Which of 13 crystals that contain silver has a mean nearest-neighbour distance of 2.857 Å, to within 0.030 Å? To answer this, the mean nearest-neighbour distance is calculated for one candidate at a time, with SevenNet-0 in SevenNet. For each candidate we already know the mean atomic mass, as listed below.

```
candidate	structure	mean atomic mass (u)
CuAg2Sn	P3m1	99
AgSnN	P6_3mc	80
AgW	CsCl type	146
Ag2HgSnTe4	I-42m	131
ZnAg2SnS4	I-4	66
ZrAg	P4/nmm	100
NiAgO2	Cmcm	50
KAgO	I4/mmm	54
K4AgAuBi2	C2/m	110
InAg2Au	P3m1	132
AgBiO2	C2/m	87
In2CuAg4Pd	Pmm2	104
Li2Ag2SO	Immm	46
```

Among crystals that contain silver, a higher mean atomic mass has mostly gone together with a larger mean nearest-neighbour distance in earlier results, and this is used to choose among the candidates.

1. We start with InAg2Au. Its mean nearest-neighbour distance is 2.907 Å.
2. The result is above the target. We therefore move to a lower mean atomic mass and take K4AgAuBi2 (110 u), which gives 3.229 Å.
3. This goes against the rule of thumb: K4AgAuBi2 lies further from the target than before. Mean atomic mass is therefore not all that matters, and we carry on. As the result lies above the target, the next choice is AgSnN, with a lower mean atomic mass of 80 u. It gives 2.384 Å.
4. Assuming a straight line through the last two results gives an estimated mean atomic mass of 97 u. Of the candidates still open, CuAg2Sn, with 99 u, is closest. It gives 2.780 Å.
5. From the last two results, a straight line suggests a mean atomic mass of about 103 u. The remaining candidate closest to this is In2CuAg4Pd (104 u), giving 2.855 Å.

This crystal is therefore the one we were looking for, and no further candidates need checking.